The target is a band gap of 1.231 eV, with a tolerance of 0.100 eV. There are 13 crystals that contain potassium to choose from. Each band gap comes from an r2SCAN calculation in GPAW. The input structures had been relaxed with PBE. The mean atomic mass is already known for each candidate. It is listed below.

```
candidate          mean atomic mass (u)
K2ZrB2O6 (R-3m)                    26.1
K3AgSe2O8 (P-3m1)                  36.5
KTlCl2 (P4/mmm)                    78.6
KLuS2 (R-3m)                       69.5
K2PdAs2 (Cmcm)                     66.9
K2AgBi (Cmcm)                      98.8
K2Au2I3Br3 (Fmm2)                 109.3
K3As (P6_3/mmc)                    48.1
K3CrAgSeO8 (P3m1)                  34.6
CsKAu2 (P4/mmm)                   141.5
K2NaFeF6 (Fm-3m)                   27.1
K6CrIrF12 (R-3m)                   35.3
K8SeO3 (Pm-3m)                     36.6
```

Earlier results for crystals that contain potassium show a trend. Those with a higher mean atomic mass mostly have a smaller band gap. This trend guides the choice of candidates.

1. The search starts with KTlCl2. The result is 3.168 eV.
2. The last result is too high. A higher mean atomic mass should help, so CsKAu2 (141.5 u) is calculated. It gives 0.518 eV.
3. The last result is too low. A lower mean atomic mass should help, so K2Au2I3Br3 (109.3 u) is calculated. It gives 0.603 eV.
4. This is too low. So a crystal with a lower mean atomic mass is next: K2AgBi, with 98.8 u. It gives 1.079 eV.

Result: none found. The mean atomic mass sought lies between 78.6 u and 98.8 u, judging by the search rule and the data gathered. Every candidate inside that window has already been tried. The best result belongs to K2AgBi, at 1.079 eV.